For Lu2Ni12P7 (P-6), the biaxial strain in the (0001) plane is varied until the density comes to 8.30 g/cm³, within 0.02 g/cm³. The calculations use PET-OMAD-S in UPET. The choice of setting is restricted to 0, +1.5, +3 and +4.5 %.

The search begins at 0 %, which gives 8.47 g/cm³. Value too high. The correction follows from the fact that stretching a crystal usually lowers its density, so +1.5 % is run next and gives 8.36 g/cm³. From the last two runs, a linear estimate gives roughly +2.3 %. The closest setting that can be used is +3 %. It yields 8.27 g/cm³. No setting meets the tolerance. +1.5 % and +3 % are neighbours and bracket the target of 8.30 g/cm³, but neither result is close enough. The closest is +3 %, with 8.27 g/cm³. Linear interpolation between the two reaches 8.30 g/cm³ at about +2.5 %.